The target is a mean nearest-neighbour distance of 2.164 Å for ZrTaPb2O6 (P4/mmm), to within 0.002 Å. Runs with PBEsol in VASP 6.6.1 at different values of the pressure are used to locate it. The available settings for this search are 0, 4, 8 and 12 GPa, so the answer has to be taken from these alone.

We begin at 0 GPa, which yields 2.189 Å. Because pressure usually brings the atoms closer together, a result that is too high tells us which side of the range to try next. We therefore choose 8 GPa and obtain 2.163 Å. The search is therefore complete after two runs.